Target volume per atom for Mg2Si (antifluorite): a search over share of Mg replaced by Zn

This workflow looks for the share of Mg replaced by Zn that brings the volume per atom of Mg2Si (antifluorite) to 18.276 Å³, allowing a deviation of 0.200 Å³, and answers the question with r2SCAN+D4 calculations in VASP. No runs can be made between the listed settings, which are 0, 25, 50, 87.5 and 100 %.

The initial run is made at 25 % and returns 19.783 Å³.

The value lies above the target. Since one run alone does not reveal the direction, a second run is made at 50 %, which gives 18.288 Å³. The value is close enough to the target, and the workflow ends the search at this point.